**Which pressure gives the wanted lattice parameter c for GeSnSb4Te8 (R-3m)**

This search looks for the pressure that gives GeSnSb4Te8 (R-3m) a lattice parameter c of 80.20 Å. The tolerance is 0.10 Å. Each run uses rev-vdW-DF2 in VASP. Only 0, 1.5, 3 and 4.5 GPa can be used. Other settings are not available for runs.

First run: at 0 GPa, the value is 82.60 Å. The value so far is too high. It is known that pressure usually shortens the lattice parameters. The next setting is therefore 1.5 GPa. It gives 81.18 Å. A straight line through the last two runs reaches the target at about 2.5 GPa. The nearest available setting is 3 GPa. It gives 80.23 Å. The target is met. The search ends here, after three runs.